The aim was to find, among 14 crystals that contain beryllium, one whose band gap on the k-point mesh is 2.69 eV to within 0.30 eV. I used PBE+U in VASP and calculated one candidate at a time. A gap below 0.1 eV counts as zero. For each candidate, the formation energy is already known from earlier calculations. I collect these values in the following table.

```
candidate     structure  formation energy (eV/atom)
Mn5Be3Co4O16         C2                       −1.94
CsBe3NiF9         P-6c2                       −3.27
CrBeCoO4           Pnma                       −2.23
EuBe4Co4       P4_2/nmc                        0.00
BaV2Be2O8         P-3m1                       −2.83
V2Be2GeO7       P-42_1m                       −2.49
GdBe6AlAu3         R-3c                       −0.14
CsBeNiF6           Imma                       −2.67
NaBe3NiF9         P-6c2                       −3.23
EuBe2Si2O7       Pmn2_1                       −3.27
RbBe3FeF9            P1                       −3.33
GdZn12Be          Fm-3c                       −0.15
VCrBeO4          P2_1/c                       −2.65
BeFe5O8           F-43m                       −1.79
```

I relied on a trend seen in earlier results for crystals that contain beryllium: where the formation energy is higher, the band gap on the k-point mesh mostly falls.

The first candidate is EuBe2Si2O7, and its band gap on the k-point mesh comes out as 3.17 eV. Since the result is too high, the next candidate has a higher formation energy. I chose BaV2Be2O8 (−2.83 eV/atom), which gives 3.36 eV. The rule of thumb failed for BaV2Be2O8, whose result moved away from the target. The formation energy is not the only factor, so I went on with the search. Since the result is too high, the next candidate has a higher formation energy. I chose V2Be2GeO7 (−2.49 eV/atom), which gives 2.41 eV. This is the crystal sought, with a value that matches 2.69 eV within the tolerance.